**The density as a criterion for choosing among crystals of space group P3m1 that contain sulfur**

The task is to find a crystal with a density of 4.67 g/cm³, within 0.10 g/cm³, among 9 crystals of space group P3m1 that contain sulfur. Each candidate is calculated separately with PW91 in Quantum ESPRESSO 7.5.

We know the mean atomic mass of all candidates beforehand. It is given in the table.

| candidate | mean atomic mass (u) |
|---|---|
| Zn2SeS | 60 |
| Hg2TeS | 140 |
| Zn2TeS | 73 |
| Hg2SeS | 128 |
| Cd2Hg2SeS3 | 100 |
| Cd2TeS | 96 |
| Mg2TeS | 52 |
| Cd2Pb2SeS3 | 102 |
| Cd2SeS | 84 |

Earlier results for crystals of space group P3m1 that contain sulfur show that those with a higher mean atomic mass mostly have a higher density. This trend guides the choice of the next candidate.

Starting with Mg2TeS, we obtain 3.06 g/cm³. Too low a result points to a crystal with a higher mean atomic mass. The choice is Cd2SeS, with 84 u. It yields 5.00 g/cm³. Through the two latest results we draw a straight line, which meets the target near a mean atomic mass of 79 u. We take Zn2TeS, with 73 u, and obtain 4.89 g/cm³. The result exceeds the target. We therefore turn to Zn2SeS, whose mean atomic mass of 60 u is lower. Its value is 4.62 g/cm³. The tolerance is satisfied. The search ends with this crystal.